For Mo2Te3Se (Imm2), the density depends on the biaxial strain in the (010) plane. Using rev-vdW-DF2 in Quantum ESPRESSO 7.5, we search for the biaxial strain in the (010) plane that gives 7.29 g/cm³, within 0.02 g/cm³. Consider only -1, 0, +1 and +2 %, since runs at any other setting are not possible here.

The run at 0 % returns 7.39 g/cm³. The current result is too high. It is known that stretching a crystal usually lowers its density. The search therefore moves to +2 %, which gives 7.18 g/cm³. A straight line through the last two runs reaches the target at about +1.0 %. The nearest available setting is +1 %, which gives 7.28 g/cm³. This meets the target of 7.29 g/cm³ within the tolerance. The search ends after three runs.